The task is to find which of 11 films that contain platinum has a maximum atomic spin moment of 0.95 μB, within 0.09 μB. The maximum atomic spin moment is computed with PBEsol in Quantum ESPRESSO, one candidate at a time.

For each candidate we already have the density of states near the Fermi level from previous calculations, as listed here:

| candidate | crystal structure | film | DOS within 0.2 eV of the Fermi level (states/eV per atom) |
|---|---|---|---|
| Ni6Pt(100) | C2/m | 15.0 Å | 1.7 |
| VPt3(100) | I4/mmm | 3.8 Å | 1.3 |
| Fe3Ni2Pt(100) | Pmma | 3.6 Å | 1.0 |
| FeCoPt2(110) | – | 8 Å, Co at the surface | 1.1 |
| CoNiPdPt(110) | P4mm | 7.5 Å | 1.3 |
| Fe2CoPt(110) | Pmmm | 6.3 Å | 0.8 |
| CrPtTe2(11-20) | P-3m1 | 6.2 Å | 0.7 |
| AlCo2Pt(110) | Pmmm | 6.4 Å | 1.3 |
| Ni2AuPt(110) | – | 8 Å, Au at the surface | 1.4 |
| NiPt2(0001) | – | 13 Å, Pt at the surface | 1.5 |
| Ni3PdPt(100) | – | 7 Å, Pt at the surface | 1.7 |

For films that contain platinum, previous results indicate that the maximum atomic spin moment mostly falls as the density of states near the Fermi level rises: a higher density of states near the Fermi level tends to mean a smaller maximum atomic spin moment. The choice of candidate follows this trend.

We start with Ni6Pt(100). It gives 0.80 μB.

To bring the value up toward the target, we try a lower density of states near the Fermi level. NiPt2(0001), at 1.5 states/eV per atom, gives 0.96 μB.

That meets the requirement, and this crystal is the one the search was after. The search took two runs.